**Biaxial strain in the (0001) plane as a handle on the strain normal to the plane of AlN (wurtzite)**

At which biaxial strain in the (0001) plane does the strain normal to the plane of AlN (wurtzite) come to -0.768 %, within 0.100 %? Calculations with MACE-MPA-0 in MACE answer this. Keep in mind that calculations are possible at -2, -1, +1 and +2 % only.

The first run, at -1 %, gives 0.641 %. So far the result is too high, and it is known that a crystal that is stretched in a plane usually gets thinner across it. The search therefore continues with +2 % and obtains -1.581 %. Next, a linear estimate from the last two runs gives about +0.9 %, so the run is made at +1 %. It gives -0.749 %. That is close enough to -0.768 % to lie within the tolerance, so the search stops after three runs.